**Finding the share of Cu replaced by Al at which Cu (fcc) reaches a target density**

Using VASP with PBEsol, we search for the share of Cu replaced by Al that gives Cu (fcc) a density of 4.687 g/cm³, accepting any result within 0.300 g/cm³ of this value. Only the settings 0, 25, 50 and 75 % are admissible in the runs, which means that the search proceeds over these values alone.

We begin at 25 %, where the calculation yields 7.515 g/cm³. Since the value is too high and a single point cannot indicate which way to proceed, a second run at 0 % follows. It gives 9.299 g/cm³. The linear estimate from the last two runs places the target at roughly 65 %, so the next run is made at 75 %, the nearest setting available. It gives 4.059 g/cm³. The target is enclosed by the values at 25 % and 75 %. A run at the intermediate setting 50 % gives 5.766 g/cm³. The search ends without a setting that satisfies the tolerance. Settings 50 % and 75 % are neighbours and their results enclose the target of 4.687 g/cm³, yet both miss it by more than allowed. Interpolating linearly between them places the target near 66 %, while the closest actual result, 4.059 g/cm³, belongs to 75 %.